We search 12 crystals of space group C2/m for a volume per atom of 11.292 Å³, allowing 0.700 Å³. The volume per atom of each candidate is computed separately with PBEsol in VASP 6.6.1.

The table below lists the mean atomic mass of each candidate, which is already known:

| candidate | mean atomic mass (u) |
|---|---|
| Ti4Cr3N7 | 31.8 |
| Ta2Nb2CrN5 | 67.0 |
| NaInTeSe | 86.1 |
| FeCo6Pt7 | 126.8 |
| Ge3Bi2Te3Se3 | 114.1 |
| Ta2Ru2CN3 | 77.3 |
| CuAg | 85.7 |
| Al2W3 | 121.1 |
| GeSiC2 | 31.2 |
| Y2O3 | 45.2 |
| AlIn2FeO6 | 40.8 |
| Al4CuRu | 45.4 |

For crystals of space group C2/m, earlier results link a higher mean atomic mass to a larger volume per atom in most cases. Candidates are picked with this in mind.

First, Ge3Bi2Te3Se3: the result is 27.559 Å³. To bring the value down, the next candidate has a lower mean atomic mass. This is GeSiC2 at 31.2 u, giving 11.130 Å³. That meets the target of 11.292 Å³ within the tolerance. The search ends here, after two runs.